The band gap of ZrHf3O8 (Amm2) is to be brought to 4.803 eV, with a tolerance of 0.030 eV, by varying the biaxial strain in the (001) plane. All values are obtained from r2SCAN+D3(BJ)-ATM calculations in the unnamed code. All structures used here had been relaxed beforehand, with r2SCAN. It is assumed that runs are possible at 0, +1, +2 and +3 % and at no other settings.

A starting value of 4.985 eV is obtained at 0 %.

The first run was made at the extreme setting, and the value obtained is too high. Only settings on one side remain, so +2 % is taken next. It gives 4.584 eV.

Drawing a straight line through the two most recent results places the target at about +0.9 %. The calculation is carried out at +1 %, the setting closest to this, giving 4.791 eV.

The result agrees with the target within the tolerance, so the search is stopped after three runs.

A summary of all runs is given in the following table, arranged in the order in which they were made.

| strain (%) | band gap (eV) |
|---|---|
| 0 | 4.985 |
| 2 | 4.584 |
| 1 | 4.791 |